The question addressed is at which biaxial strain in the (0001) plane the minimum optical phonon frequency of ZrSiC2 (R3m) comes to 142.18 cm⁻¹, within 0.80 cm⁻¹. It is answered with PET-OMat-S calculations in UPET. The available settings are limited to 0, +1.5, +3 and +4.5 %.

The first run, at 0 %, gives 136.80 cm⁻¹.

The first run was made at one end of the available settings, and its value was too low. Only settings on one side remain, so +1.5 % was run next. It gave 142.38 cm⁻¹.

The target of 142.18 cm⁻¹ is thereby met within the tolerance. No further runs are needed.

Interpolated between the calculated points, the setting for exactly 142.18 cm⁻¹ is about +1.45 %.